Using GPAW 26.7.0 with rSCAN, the density of states near the Fermi level is calculated for one of 10 crystals of space group P6/mmm after another, until one comes within 0.030 states/eV per atom of 0.963 states/eV per atom. The structures used here come from an earlier relaxation with PBEsol. Below is the mean atomic mass of each candidate, known beforehand.

```
candidate  mean atomic mass (u)
Ti                        47.87
Zr                        91.22
RbLi4La                   42.02
Hf                       178.49
CsC8                      25.44
SrGa2                     75.69
TaB2                      67.52
Ta                       180.95
Nb                        92.91
AlB2                      16.20
```

Earlier results for crystals of space group P6/mmm show that those with a higher mean atomic mass mostly have a higher density of states near the Fermi level, which helps guide the choice.

First up is Nb, with a result of 0.884 states/eV per atom. The value falls short, so the search turns to Hf, whose mean atomic mass is higher at 178.49 u. Its result is 0.698 states/eV per atom. The result for Hf moved away from the target, against the rule of thumb, so the mean atomic mass is not all that counts. The search goes on. Since the result is below the target, a crystal with a higher mean atomic mass comes next. Ta, at 180.95 u, gives 0.970 states/eV per atom. This crystal is within the tolerance, and the search is complete.